# Search over thickness of a film with (10-10) faces for a given mean nearest-neighbour distance of NiPdBi2 (P-3m1)

This part of the data set records a search for the thickness of a film with (10-10) faces that brings the mean nearest-neighbour distance of NiPdBi2 (P-3m1) to 2.719 Å, to within 0.001 Å, using calculations with PBE in GPAW. Calculations in this data set can be run only at 3.7, 7.4, 11 and 14.7 Å, and no intermediate settings are available.

The search begins at 7.4 Å, where the result is 2.697 Å. The value is below the target. Since one run alone does not tell in which direction to go, a second one follows at 11 Å, giving 2.703 Å.

Since the last change helped but did not go far enough, the next calculation is placed at 14.7 Å, beyond the previous setting. It gives 2.719 Å. This is within the tolerance of the target, so the search ended here after three runs.